I looked for the isotropic strain at which the band gap of AlN (wurtzite) hits 5.38 eV (tolerance 0.08 eV), using r2SCAN in the unnamed code. Runs are only available at -4.41, -3.19, -1.98, 0, +0.32, +1.17 and +2.31 %.

The first run, at -4.41 %, gives 5.78 eV. The value from the first run, at the edge of the available settings, is too high. That leaves one direction only, and -3.19 % gives 5.76 eV.

Not far enough yet. Going further, to -1.98 %, gives 5.44 eV. That meets the target of 5.38 eV within the tolerance, so no further runs are needed.